Goal: find the biaxial strain in the (0001) plane at which the maximum zone-centre phonon frequency without LO shift of AlAgS2 (P6_3/mmc) is 480 cm⁻¹, give or take 1 cm⁻¹. The calculations are done with PBEsol in VASP. Runs can only be done at the following settings: 0, +1, +2 and +3 %.

At 0 %, the first calculation gives 490 cm⁻¹.

With the first run at one end of the range and its value too high, the remaining choices all lie on one side. Running +1 % gives 481 cm⁻¹. This is close enough to the target of 480 cm⁻¹, which ends the search after two runs.